For InGaZnO4 (R3m), the volume per atom should reach 12.11 Å³, within 0.01 Å³. The strain along [0001] under uniaxial stress needed is found with CHGNet 0.3.0 in the chgnet package. Calculations are available only at -3, -1.5, 0, +1.5 and +3 %.

The first result, at +1.5 %, is 12.24 Å³. The value so far is too high. Since stretching a crystal usually gives it more volume, the next setting is 0 %, which gives 12.17 Å³. Through the last two results, a straight line meets the target at about −1.3 %, so the next run is at −1.5 %. It gives 12.11 Å³. The search therefore ends, since the result is within the tolerance.